Among 12 films with (001) faces, I looked for one with a surface energy of 0.271 J/m², give or take 0.060 J/m². Each candidate was calculated separately with PBE in GPAW 26.7.0. Here is the mean nearest-neighbour distance for each candidate, taken from earlier calculations:

```
candidate      crystal structure    film  mean nearest-neighbour distance (Å)
SrCaGe(001)                 Pnma  13.8 Å                               3.0885
ScSb(001)              rock salt  14.7 Å                               2.8987
NiRuSiGe(001)             P2_1/m  12.9 Å                               2.3521
ReTe2(001)                  Pa-3   9.8 Å                               2.6393
YIn2N3(001)                 Immm  10.0 Å                               2.2695
InAs(001)                   Pa-3   3.8 Å                               2.6245
Sc2AlN3(001)                Immm   9.2 Å                               2.0612
BaSe(001)              rock salt  13.3 Å                               3.2751
Nb3N5(001)                  Cmcm  10.3 Å                               1.9411
CaSe(001)              rock salt  11.9 Å                               2.9457
Li(001)                      fcc  12.9 Å                               3.0474
Al2Co(001)                  P2/m   6.3 Å                               2.5244
```

What helps here is that, in earlier results for films with (001) faces, a larger mean nearest-neighbour distance has mostly come with a lower surface energy. So the mean nearest-neighbour distance can guide which one to check.

SrCaGe(001) comes first, at 0.607 J/m². That's above the target. Next is BaSe(001), whose mean nearest-neighbour distance is larger at 3.2751 Å, and it gives 0.284 J/m². This crystal fits 0.271 J/m², which means the search is over after two runs.